Calculations with SevenNet-0, performed in SevenNet, are used to find the strain along [0001] under uniaxial stress that brings the maximum zone-centre phonon frequency without LO shift of ZrN (NiAs type) to 371.05 cm⁻¹ within 0.80 cm⁻¹. The settings accessible to the calculations are restricted to -1, -0.5, 0, +0.5 and +1 %.

The first calculation, at 0 %, gives 377.09 cm⁻¹. With the value too high and the direction of change not yet known, a second setting, +0.5 %, is tried. This gives 373.30 cm⁻¹. A straight line through the last two results reaches the target at about +0.80 %. The nearest available setting, +1 %, gives 369.55 cm⁻¹. The results for +0.5 % and +1 %, two adjacent settings, lie on either side of 371.05 cm⁻¹, and both lie outside the tolerance. +1 % gives the closest value, 369.55 cm⁻¹. A linear estimate between the two results places the target at about +0.80 %.